The biaxial strain in the (0001) plane is to be found at which MgCdSiGeO6 (R3) has a density of 5.17 g/cm³, within 0.01 g/cm³. Calculations are done with MACE-MPA-0 in MACE 0.3.16. No settings other than 0, +0.75, +1.5 and +2.25 % are available for runs.

First, 0 % is tried, giving 5.34 g/cm³.

So far the result is too high. It is known that stretching a crystal usually lowers its density. The next setting was therefore +1.5 %, which gave 5.23 g/cm³.

A linear estimate from the last two runs puts the target near +2.32 %. The closest setting available is +2.25 %, which gives 5.17 g/cm³.

This is within the tolerance of the target, and the search ends.